We looked for a volume per atom of 29.44 Å³, within 0.20 Å³, among 9 crystals of space group R3m. One candidate at a time was calculated with r2SCAN+D3(BJ) in VASP 6.6.1. The following table lists the mean atomic mass, which is known for every candidate.

```json
[
  {"candidate": "Ga3SbTe6", "mean atomic mass (u)": 109.7},
  {"candidate": "BiAsTe2Se", "mean atomic mass (u)": 123.6},
  {"candidate": "AlBiSb2Te6", "mean atomic mass (u)": 124.5},
  {"candidate": "GaAuTeSe", "mean atomic mass (u)": 118.3},
  {"candidate": "TeCO", "mean atomic mass (u)": 51.9},
  {"candidate": "ZnHgSe2", "mean atomic mass (u)": 106.0},
  {"candidate": "SnSe2", "mean atomic mass (u)": 92.2},
  {"candidate": "Ga5As2P3", "mean atomic mass (u)": 59.1},
  {"candidate": "SbAs", "mean atomic mass (u)": 98.3}
]
```

Earlier results for crystals of space group R3m show that those with a higher mean atomic mass mostly have a larger volume per atom. This trend guides the choice of candidates.

GaAuTeSe was calculated first and gave a volume per atom of 25.32 Å³. The last result fell short of the target. We therefore moved to a higher mean atomic mass and calculated AlBiSb2Te6 (124.5 u), obtaining 31.80 Å³. Drawing a straight line through the last two results gives a mean atomic mass of about 122.2 u for the target. We chose BiAsTe2Se, at 123.6 u, and obtained 29.45 Å³. It is therefore the crystal that was looked for. The search required three runs.